This section searches 14 germanium-doped crystals that contain silicon for a substitution energy of 0.377 eV within 0.060 eV, calculating one candidate at a time with r2SCAN in the unnamed code.

The following table lists the candidates together with their distance to the site's neighbours, taken from earlier calculations.

| candidate | crystal structure | defect | mean distance to neighbours (Å) |
|---|---|---|---|
| Mo5Si3 | I4/mcm | Ge-doped, cell of 48 atoms | 2.594 |
| HfTiW2Si4 | Pm | Ge-doped, cell of 32 atoms | 2.659 |
| MgSiP2 | I-42d | Ge-doped, cell of 40 atoms | 2.362 |
| YIr2Si2 | I4/mmm | Ge-doped, cell of 25 atoms | 2.467 |
| FeCo2Si | Heusler | Ge-doped, cell of 32 atoms | 2.460 |
| MgCu2SiS4 | Pmn2_1 | Ge-doped, cell of 32 atoms | 2.237 |
| CdSiAs2 | I-42d | Ge-doped, cell of 32 atoms | 2.517 |
| BaSi2 | P4_332 | Ge-doped, cell of 48 atoms | 2.522 |
| HfTiSi2 | Pmn2_1 | Ge-doped, cell of 32 atoms | 2.662 |
| MgCu2SiSe4 | Pmn2_1 | Ge-doped, cell of 32 atoms | 2.390 |
| CoNi3MoSi7 | R3m | Ge-doped, cell of 36 atoms | 2.383 |
| SiSn | R3m | Ge-doped, cell of 30 atoms | 2.642 |
| HfTi3Si8 | C222 | Ge-doped, cell of 36 atoms | 2.717 |
| ZrHfTi2Si4 | P-1 | Ge-doped, cell of 32 atoms | 2.682 |

In earlier results for germanium-doped crystals that contain silicon, the distance to the site's neighbours and the substitution energy mostly move in opposite directions, a larger distance to the site's neighbours corresponding to a lower substitution energy. This trend directs the search. The first candidate is Ge-doped MgSiP2, whose substitution energy comes out as 2.034 eV. This is too high, so a crystal with a larger distance to the site's neighbours is taken next: Ge-doped HfTi3Si8, with a distance to the site's neighbours of 2.717 Å. It gives 0.252 eV. Joining the two most recent results by a straight line indicates a distance to the site's neighbours of about 2.692 Å. Among those left, Ge-doped ZrHfTi2Si4 (2.682 Å) lies nearest and gives 0.290 eV. A straight line through the two latest results reaches the target at a distance to the site's neighbours near 2.602 Å. With 2.594 Å, Ge-doped Mo5Si3 is the nearest remaining candidate and gives 0.992 eV. A linear estimate from the last two results puts the target near a distance to the site's neighbours of 2.671 Å. The closest remaining candidate is Ge-doped HfTiSi2, with 2.662 Å, which yields 0.369 eV. The crystal thus meets the target of 0.377 eV, and no further candidate is examined.